The question here is which of 11 crystals of space group Fm-3m that contain oxygen has a lattice parameter a of 8.8853 Å, within 0.0300 Å, where the lattice parameter a is calculated with PBE in CP2K 2026.2 one candidate at a time. Each candidate's mean atomic mass is known in advance, as shown in the following table.

\begin{tabular}{lr}
\hline
candidate & mean atomic mass (u) \\
\hline
K2TaNbO6 & 45 \\
Ba2ZnWO6 & 62 \\
K2TaSbO6 & 48 \\
Sr2GaSbO6 & 46 \\
BaBiO3 & 79 \\
Ba2TiTaO6 & 60 \\
KHf2BiO6 & 70 \\
LaNbPb2O6 & 74 \\
CaLaTi2O6 & 37 \\
BaSrTa2O6 & 68 \\
Ba2NiWO6 & 61 \\
\hline
\end{tabular}

Among crystals of space group Fm-3m that contain oxygen, a higher mean atomic mass has mostly gone together with a larger lattice parameter a in earlier results. We use this to choose the next candidate.

The search begins with Sr2GaSbO6, at 8.0286 Å.

Below target. A candidate with a higher mean atomic mass is taken: BaBiO3, mean atomic mass = 79 u, giving 8.9062 Å.

This crystal meets the tolerance, and the search closes after two runs.